Using PBEsol in SIESTA, we calculate the formation energy of 13 crystals that contain thallium one at a time until we find one at -0.4472 eV/atom, within 0.0900 eV/atom. To guide the choice, the table gives the mean atomic mass of every candidate, which we already have.

```json
[
  {"candidate": "Tl3AsS3", "structure": "R3m", "mean atomic mass (u)": 112},
  {"candidate": "AlTlAsP", "structure": "P3m1", "mean atomic mass (u)": 84},
  {"candidate": "TlAuGe", "structure": "P6_3mc", "mean atomic mass (u)": 158},
  {"candidate": "NaLi2TlTe3", "structure": "P4/mmm", "mean atomic mass (u)": 89},
  {"candidate": "LaTlAsCl", "structure": "R3m", "mean atomic mass (u)": 113},
  {"candidate": "Ga2Tl2Te3Se", "structure": "Pma2", "mean atomic mass (u)": 126},
  {"candidate": "TlAgGeF6", "structure": "F-43m", "mean atomic mass (u)": 55},
  {"candidate": "AlTlAsP", "structure": "R3m", "mean atomic mass (u)": 84},
  {"candidate": "Cs2TlAgCl6", "structure": "P4/mmm", "mean atomic mass (u)": 79},
  {"candidate": "AlTl5Bi6", "structure": "I4/mmm", "mean atomic mass (u)": 192},
  {"candidate": "CsTlF3", "structure": "Fm-3m", "mean atomic mass (u)": 79},
  {"candidate": "ScTlCu2O4", "structure": "P-6m2", "mean atomic mass (u)": 55},
  {"candidate": "Tl4As3", "structure": "R-3m", "mean atomic mass (u)": 149}
]
```

Earlier results for crystals that contain thallium show that those with a higher mean atomic mass mostly have a higher formation energy. We use this to guide the choice of candidates. For the first candidate, TlAgGeF6, the result is -1.9867 eV/atom. The target lies higher, so we went to a crystal with a higher mean atomic mass: Ga2Tl2Te3Se, at 126 u, which gives -0.3953 eV/atom. With this value inside the tolerance, the search is complete and this crystal is the answer.